## Matching a wanted volume per atom among crystals that contain lead

We look for a crystal among 12 crystals that contain lead with a volume per atom of 12.164 Å³, to within 0.700 Å³. Each run covers one candidate, with PBE in VASP 6.6.1. For guidance, the table gives the mean atomic mass of every candidate, already known.

| candidate | structure | mean atomic mass (u) |
|---|---|---|
| ScTaPb2O6 | P4/mmm | 74 |
| Na2Pb6BiSbO12 | R-3 | 82 |
| BaGe2Pb | C2/m | 122 |
| TiTaPb2O6 | P4/mmm | 74 |
| HfTiPb2O6 | R3m | 74 |
| BaGe2PbO6 | P4/mmm | 59 |
| SnPbP2 | P2/c | 97 |
| SrHf2PbO6 | Amm2 | 75 |
| ZrHfPb2O6 | Fm-3m | 78 |
| La7Fe2Pb | P4/mbm | 129 |
| ZrTiPb2O6 | Imm2 | 65 |
| SrAl2PbO6 | P4/mmm | 44 |

The choice is guided by earlier results for crystals that contain lead: there, a higher mean atomic mass mostly means a larger volume per atom.

1. TiTaPb2O6 comes first and gives 13.161 Å³.
2. Since the value is too high, we pick ZrTiPb2O6, whose mean atomic mass is lower at 65 u. The result is 13.902 Å³.
3. With ZrTiPb2O6, the value moved away from the target despite the guide, so mean atomic mass does not account for everything. Further candidates follow. Since the value is too high, we pick BaGe2PbO6, whose mean atomic mass is lower at 59 u. The result is 12.229 Å³.

This crystal is therefore the one looked for. Search complete after three runs.